Calculations with PBEsol in VASP were used to find the share of Ir replaced by Fe that brought the lattice parameter a of Ni4Ir5 (I4/mmm) to 7.8104 Å, within 0.0100 Å. Settings available for the runs: 0, 40, 60, 80 and 100 %. Nothing in between could be run.

The series began at 40 %, with a result of 7.6563 Å. Too low. With only one point the direction was not known, so a second run followed at 80 %, giving 7.5391 Å. Since the last step had gone the wrong way, a run on the other side, at 0 %, was made next. It gave 7.8120 Å. The result lay within the tolerance, so the search stopped there.